## Which of the crystals that contain tin reaches the wanted longitudinal speed of sound

Target: a longitudinal speed of sound of 3.186 km/s ± 0.200 km/s, among 14 crystals that contain tin. Each longitudinal speed of sound is calculated individually with r2SCAN in the unnamed plane-wave code. Previous calculations provide the mean nearest-neighbour distance of every candidate, as listed below.

\begin{tabular}{lrr}
\hline
candidate & structure & mean nearest-neighbour distance (Å) \\
\hline
ZnCuAgSnS4 & I-4 & 2.3494 \\
Si3Sn3N8 & Imm2 & 1.8980 \\
Si2GeSn3N8 & Cm & 1.9115 \\
Cu2ZnSnS4 & I-42m & 2.3203 \\
Ba2TiSnO6 & Fm-3m & 2.1707 \\
PtSn & NiAs type & 2.7458 \\
AuSn & NiAs type & 2.8380 \\
CeSnO4 & R-3m & 2.2290 \\
InAu2Sn & P-6m2 & 2.8304 \\
ZnAg2SnS4 & I-42m & 2.4110 \\
Si4SnC5 & P3m1 & 1.9008 \\
SiGe2Sn3N8 & Cm & 1.9592 \\
BaSnO3 & cubic perovskite & 2.2367 \\
Ge3Sn3N8 & Imm2 & 1.9929 \\
\hline
\end{tabular}

The choice of candidate follows a trend seen in earlier results for crystals that contain tin: a larger mean nearest-neighbour distance mostly comes with a lower longitudinal speed of sound.

1. We start with ZnAg2SnS4. Its longitudinal speed of sound comes out as 4.237 km/s.
2. Too high. The next candidate, PtSn, has a larger mean nearest-neighbour distance of 2.7458 Å and gives 4.044 km/s.
3. Above the target, so the search turns to a larger mean nearest-neighbour distance. AuSn, at 2.8380 Å, yields 3.188 km/s.

AuSn gives 3.188 km/s, which meets the target of 3.186 km/s. In total this needed three runs.